# Finding the biaxial strain in the (001) plane that gives CsPbF3 (cubic perovskite) its wanted in-plane stress

This search targets an in-plane stress of -0.9 GPa, within 0.2 GPa, for CsPbF3 (cubic perovskite). The variable is the biaxial strain in the (001) plane, and WC calculations in SIESTA 5.4.2 supply each value. We restrict the runs to -2, -1, +1 and +2 %, and no intermediate settings are computed.

At +2 %, the first calculation yields 1.9 GPa. The current result is too high, and more stretching needs more tensile stress. The next run therefore uses +1 % and yields 1.0 GPa. The linear estimate from the last two runs points to about -1.1 %. We run the nearest available setting, -1 %, and obtain -1.0 GPa. This meets the target of -0.9 GPa within the tolerance, so no further runs are needed.